For NiIBr (single layer), the aim is to find the share of Ni replaced by Fe at which the density of states near the Fermi level comes to 1.060 states/eV per atom within 0.020 states/eV per atom. Calculations with LDA, carried out in VASP, settle the matter. All structures had first been relaxed with PBEsol, and the present calculations were carried out on these relaxed structures. Only the settings 25, 50, 75 and 100 % are open to calculation, which means that the value in question has to be located within this fixed set.

Starting at 100 %, one obtains 1.140 states/eV per atom. The search began at an end of the available settings, where the result proved too high. With every remaining option on the opposite side, the natural next step was 50 %, and it produced 0.952 states/eV per atom. Taking the last two results as lying on a straight line gives an estimate of about 79 % for the target. The closest setting available is 75 %, where the calculation gives 1.062 states/eV per atom. The value is within the tolerance, so the search stops at this point.